Using r2SCAN in the unnamed plane-wave code, we calculate the work function of 10 films with (001) faces that contain palladium one at a time until one reaches 5.093 eV, within 0.020 eV. From earlier calculations, the mean nearest-neighbour distance of each candidate is already known, and the values are listed below.

```
candidate      crystal structure                     film  mean nearest-neighbour distance (Å)
Pd4Si3Ge(001)                  –  12 Å, Ge at the surface                                 2.43
AlPd8(001)                I4/mmm                    3.9 Å                                 2.57
AlPd16Si(001)                  –   8 Å, Si at the surface                                 2.54
Pd(001)                      fcc                    5.9 Å                                 2.74
NiPdSiGe(001)               P2_1                   11.1 Å                                 2.37
PdSe2(001)                  Pa-3                    9.5 Å                                 2.45
Au2Pd(001)                I4/mmm                   12.1 Å                                 2.80
AlPd4Si3(001)                  –  12 Å, Al at the surface                                 2.42
NiPdSi2(001)              P2_1/m                    5.9 Å                                 2.30
AlGaPd16(001)                  –   8 Å, Ga at the surface                                 2.66
```

To decide which candidate to try, we rely on earlier results for films with (001) faces that contain palladium, in which those with a larger mean nearest-neighbour distance mostly also have a larger work function.

The first candidate is Au2Pd(001), whose work function comes out at 5.122 eV.

The value is too high. A smaller mean nearest-neighbour distance should help, so we take Pd(001), whose mean nearest-neighbour distance is 2.74 Å, and obtain 5.100 eV.

This is the crystal we were looking for, so the search ends here after two runs.